Using VASP 6.6.1 with BEEF-vdW, we screen 12 crystals of space group I-4 one by one for a minimum direct gap of 2.5 eV within 0.1 eV. Previously calculated volumes per atom of the candidates are given below.

| candidate | volume per atom (Å³) |
|---|---|
| AlAgSnTe4 | 35.4 |
| TiAlAgTe4 | 34.3 |
| ZrAlAgTe4 | 36.3 |
| MgBeGe2As4 | 23.2 |
| MgCdSi2P4 | 21.5 |
| MgBeSi2As4 | 21.8 |
| MgCdGe2P4 | 23.0 |
| HfTiGe2O8 | 10.3 |
| ZnBeGe2N4 | 10.6 |
| HfGe2SnO8 | 10.8 |
| ZrHfGe2O8 | 10.7 |
| MgCdSn2P4 | 26.1 |

For crystals of space group I-4, earlier results link a larger volume per atom mostly to a smaller minimum direct gap. This guides the selection.

The first candidate, HfGe2SnO8, gives 2.1 eV. Too low. A smaller volume per atom is needed, so HfTiGe2O8 (volume per atom 10.3 Å³) is calculated, giving 2.6 eV. This is the crystal sought, found after two runs.